**Finding a crystal with a given maximum zone-centre phonon frequency without LO shift among crystals with the Heusler structure that contain palladium**

A crystal with a maximum zone-centre phonon frequency without LO shift of 311.47 cm⁻¹, within 6.00 cm⁻¹, was sought among 11 crystals with the Heusler structure that contain palladium. The maximum zone-centre phonon frequency without LO shift was calculated for one candidate after another with r2SCAN in GPAW. Below, each candidate is given with its mean atomic mass, which was known in advance.

```
candidate	mean atomic mass (u)
LiIn2Pd	85.75
Li2CdPd	58.18
Al2CdPd	68.20
LiGa2Pd	63.20
LiCdPd2	83.05
LiPd2Ge	73.10
LiPd2Sn	84.62
LiPdSn2	87.69
LiGaPd2	72.38
LiPd2As	73.68
LiAl2Pd	41.83
```

Earlier results for crystals with the Heusler structure that contain palladium show that those with a higher mean atomic mass mostly have a lower maximum zone-centre phonon frequency without LO shift, and this was used to guide the choice of candidates. For LiGaPd2, the first candidate, the maximum zone-centre phonon frequency without LO shift came out as 410.93 cm⁻¹. The result exceeded the target, and LiIn2Pd, whose mean atomic mass was 85.75 u, was chosen for its higher mean atomic mass. It gave 310.95 cm⁻¹. This lies within the tolerance, and the search was stopped after two runs, with this crystal as the result.